## Finding the biaxial strain in the (001) plane at which Li7Mn4CoO12 (C2) reaches a chosen volume per atom

This part asks at which biaxial strain in the (001) plane the volume per atom of Li7Mn4CoO12 (C2) comes to 8.98 Å³, with a tolerance of 0.02 Å³. To answer this, calculations were run with PET-OMat-S in UPET. Calculations can only be carried out at the following settings: -1, 0, +1 and +2 %.

At -1 %, the first calculation gives 8.70 Å³. Because stretching a crystal usually gives it more volume, and the value at this point is too low, it makes sense to move to +1 %. This run gave 8.98 Å³. This meets the target of 8.98 Å³ within the tolerance, and the search ends.